Which biaxial strain in the (001) plane gives SrTiNbSnO6 (F-43m) an in-plane stress of 4.97 GPa, within 0.50 GPa? This is found by calculation, with PBE in VASP. No setting other than -1.5, -0.75, +0.75 and +1.5 % can be run.

First run at −0.75 %: the result is −2.68 GPa.

So far the result is too low. It is known that more stretching needs more tensile stress. The search therefore moves to +0.75 %, which gives 2.47 GPa.

A straight line through the last two runs reaches the target at about +1.48 %. The nearest available setting, +1.5 %, gives 4.74 GPa.

That meets the target of 4.97 GPa within the tolerance, so no further runs are needed.